Which of the crystals that contain sulfur meets a set band gap

Among 11 crystals that contain sulfur, one with a band gap of 1.3 eV, within 0.1 eV, was sought. Candidates were calculated one after another with LDA in ABINIT. The geometries came from an earlier relaxation with PBEsol. For all candidates, the mean atomic mass was known beforehand:

| candidate | structure | mean atomic mass (u) |
|---|---|---|
| Zn2SeS | P3m1 | 60.4 |
| YTlTeS | C2/m | 113.2 |
| Li2S | antifluorite | 15.3 |
| Cd2SeS | P3m1 | 84.0 |
| PdS | P4_2/mmc | 69.2 |
| Li6HS2Br | C2 | 18.7 |
| B2CS | R3m | 16.4 |
| Mg2SeS | P3m1 | 39.9 |
| Ni3Pb2S2 | R-3m | 93.5 |
| Ba2SO | P4/mmm | 80.7 |
| Y2Tl2Te3S | Cm | 125.2 |

The search drew on earlier results for crystals that contain sulfur, in which a higher mean atomic mass mostly coincided with a smaller band gap.

First, PdS was calculated. Its band gap came out as 0.0 eV.

Since the value fell short of the target, Li6HS2Br was chosen for its lower mean atomic mass of 18.7 u. Its result was 3.0 eV.

A straight line through the two latest results set the target near a mean atomic mass of 47.3 u, so Mg2SeS, at 39.9 u, was calculated next. It gave 2.6 eV.

Too high. A higher mean atomic mass was sought, and Zn2SeS, at 60.4 u, gave 1.3 eV.

This crystal met the target, so the search stopped here.